The question is which of 9 point defects in crystals that contain germanium has a maximum gap near the Fermi level of 3.25 eV, within 0.10 eV. The maximum gap near the Fermi level is calculated for one candidate at a time with LDA in GPAW. Values of the distance to the site's neighbours from earlier calculations are available for all candidates and are collected below.

```
candidate   crystal structure                            defect  mean distance to neighbours (Å)
Si5Ge                    P2/m        As-doped, cell of 24 atoms                             2.43
Si3Ge                    P3m1        Mg-doped, cell of 36 atoms                             2.55
SiGeN2O                    Cc                            25% Al                             1.82
Si5Ge3                  P-43m        Ga-doped, cell of 32 atoms                             2.40
GeSb2Te2S2                  –                   12.5% Sn, sheet                             2.71
GeSe                        –  C-doped, sheet, cell of 32 atoms                             1.99
Si4Ge5Sn                  I-4        Al-doped, cell of 30 atoms                             2.44
Si5GeN8                    Pm         O-doped, cell of 42 atoms                             1.79
SiGe                     P3m1        Ga-doped, cell of 36 atoms                             2.40
```

For point defects in crystals that contain germanium, the maximum gap near the Fermi level is mostly smaller where the distance to the site's neighbours is larger, according to earlier results. This relation informs the selection.

The first calculation concerns Ga-doped Si5Ge3. Its maximum gap near the Fermi level comes out at 0.29 eV.

The result lies below the target. Moving to a smaller distance to the site's neighbours, the next candidate is O-doped Si5GeN8 (1.79 Å), which gives 3.89 eV.

Joining the last two results by a straight line places the target near a distance to the site's neighbours of 1.90 Å. Among the candidates left, SiGeN2O with 25% Al (1.82 Å) is the closest, and its calculation yields 3.79 eV.

Because the result lies above the target, the choice falls on a crystal with a larger distance to the site's neighbours, namely C-doped GeSe (1.99 Å). The calculated value is 0.88 eV.

No remaining candidate has a distance to the site's neighbours in the range indicated by the search, from 1.82 Å to 1.99 Å, and the search is therefore closed. That range follows from the results so far together with the rule applied throughout. Of the crystals computed, SiGeN2O with 25% Al came closest, with 3.79 eV.